At what biaxial strain in the (0001) plane does the density of HfSiC2 (R3m) reach 7.32 g/cm³, within 0.02 g/cm³? Calculations with MACE-MPA-0 in MACE are used to answer this. Calculations are available at the following settings only: -2.4, -1.2, 0, +1.2 and +2.4 %.

A first run at 0 % gives 7.12 g/cm³. The last value was too low, and stretching a crystal usually lowers its density. Accordingly, −2.4 % is tried next and yields 7.33 g/cm³. The result meets the target within the tolerance, and the search stops here, after two runs. An interpolation between the runs places the exact value of 7.32 g/cm³ at about −2.29 %.